The question here was which of the 11 crystals of space group Cm reaches a band gap of 2.51 eV to within 0.05 eV. I used PBE0@PBE in GPAW 26.7.0 and calculated the candidates one after the other. The crystal structures used here had already been relaxed with PBE+D3(BJ).

Before calculating anything, I listed the known mean atomic mass of every candidate.

| candidate | mean atomic mass (u) |
|---|---|
| Ga3Se2S | 66.5 |
| W3MoS8 | 75.3 |
| Zr2Se3S | 75.2 |
| ZrHf3Se2S6 | 81.4 |
| Mo4Se7S | 80.7 |
| Bi2Sb2Te3S3 | 114.0 |
| Ga6SeS5 | 54.8 |
| PtSn2Se4S2 | 90.3 |
| Bi3SbTe6 | 151.4 |
| Ta2PdBr3N3 | 83.3 |
| ZrHf2Se4S2 | 92.0 |

My choice was guided by a trend in earlier results for crystals of space group Cm: those with a higher mean atomic mass mostly have a smaller band gap.

The search started with Bi3SbTe6, whose band gap turned out to be 0.91 eV. The value was too low. I therefore picked Zr2Se3S, with a lower mean atomic mass of 75.2 u, and got 1.52 eV. This was too low, so I chose a crystal with a lower mean atomic mass next: Ga6SeS5, whose mean atomic mass is 54.8 u. It gave 2.78 eV. A straight line through the last two results puts the target at a mean atomic mass of about 59.2 u. Of the candidates left, Ga3Se2S (66.5 u) comes nearest, and it gave 2.48 eV. I took this crystal as the answer, having made four runs.